How to find the biaxial strain in the (001) plane that gives Si2GeSn (P-4m2) a wanted density

At which biaxial strain in the (001) plane does the density of Si2GeSn (P-4m2) reach 4.365 g/cm³, within 0.004 g/cm³? We answer this with calculations using PBEsol in Quantum ESPRESSO. Runs are available at -1.5, -1, -0.5 and 0 % and at no other settings.

We start at -0.5 % and get 4.307 g/cm³.

The result is too low, and stretching a crystal usually lowers its density. Following that, we choose -1 % for the next run and obtain 4.333 g/cm³.

From a linear estimate through the last two runs we get about -1.62 %, so we run at the nearest available setting, -1.5 %. It gives 4.362 g/cm³.

We are now close enough to the target of 4.365 g/cm³, and the search is complete after three runs.